Which share of Zn replaced by Mn gives ZnCdO2 (Cm) the wanted mean nearest-neighbour distance

Calculations with PET-OMat-S in UPET determine at which share of Zn replaced by Mn the mean nearest-neighbour distance of ZnCdO2 (Cm) reaches 2.0616 Å, to within 0.0030 Å. No setting other than 0, 33.3, 66.7 and 100 % can be run.

At 33.3 %, the first run yields 2.0702 Å. Above the target, and with one run the way to go is unclear. The run at 100 % gives 2.1221 Å.

The step took the value away from the target. Going to 0 % instead gives 2.0550 Å. Between 0 % and 33.3 % the result crosses 2.0616 Å, yet neither setting falls within tolerance. The nearer of the two is 0 %, giving 2.0550 Å. Interpolating linearly between them gives about 14 % for the target.

All runs described above are listed below in the order they were made.

| share replaced (%) | mean nearest-neighbour distance (Å) |
|---|---|
| 33.3 | 2.0702 |
| 100 | 2.1221 |
| 0 | 2.0550 |